For KCl (rock salt), I look for the pressure at which the minimum direct gap comes to 5.994 eV, within 0.050 eV, using PBEsol in VASP 6.6.1. Keep in mind that the setup allows 0, 2, 4 and 8 GPa and nothing else.

I start at 4 GPa and get 5.622 eV. That falls short of the target, but one run alone does not show which way to go. At 2 GPa I get 5.389 eV. A straight line through the last two runs reaches the target at about 7.2 GPa. The nearest setting available is 8 GPa, and it gives 5.993 eV. This lies within the tolerance, so I stop the search.